## Volume per atom of AlIn2Sb2As (F222) as a function of share of In replaced by Ga

Task: find the share of In replaced by Ga at which the volume per atom of AlIn2Sb2As (F222) reaches 22.817 Å³, within 0.100 Å³. Calculations with PBEsol in VASP. Runs are available only at 0, 25, 50, 75 and 100 %.

At 25 %: 23.351 Å³. Value too high. Probe at 0 % to find the direction: 23.982 Å³. A line through the last two results gives about 46 %. Nearest setting is 50 %, result 22.752 Å³. That meets the tolerance. No further runs needed.